This exercise finds the biaxial strain in the (001) plane giving GeO2 (rutile) a bulk modulus of 214.2 GPa, within 3.0 GPa. All runs are PBEsol calculations in Quantum ESPRESSO. The choice of settings is limited to -1.5, -0.75, 0, +0.75 and +1.5 %.

The first run, at +1.5 %, gives 198.5 GPa.

The first result, taken at an end of the range, was too low. This leaves only one direction open. Running with +0.75 % gives 213.7 GPa.

The value is close enough to the target, so the search ends after two runs.